We search 8 crystals of space group P3m1 for one with a Fermi velocity of 1.865 ×10⁵ m/s to within 0.200 ×10⁵ m/s, running PBE+D3(BJ) calculations in CP2K one candidate at a time. Here is the mean nearest-neighbour distance of each candidate, as found in earlier calculations.

```
candidate  mean nearest-neighbour distance (Å)
Hg2AsCl                                  2.656
Hg2AsF                                   2.513
BaGeAs2                                  2.591
Cu2PI                                    2.310
InCuO2                                   2.085
Hg2AsI                                   2.822
LiBTe2                                   2.322
Hg2AsBr                                  2.765
```

Earlier results for crystals of space group P3m1 show that those with a larger mean nearest-neighbour distance mostly have a higher Fermi velocity. We use this to guide the choice.

Our first calculation is for Hg2AsF, and it gives a Fermi velocity of 6.169 ×10⁵ m/s. Too high. We move to Cu2PI, whose mean nearest-neighbour distance is smaller at 2.310 Å, and get 4.398 ×10⁵ m/s. That is too high, so the next candidate should have a smaller mean nearest-neighbour distance: InCuO2, with 2.085 Å. It gives 1.844 ×10⁵ m/s. That meets the target of 1.865 ×10⁵ m/s, and this crystal is the one we were after.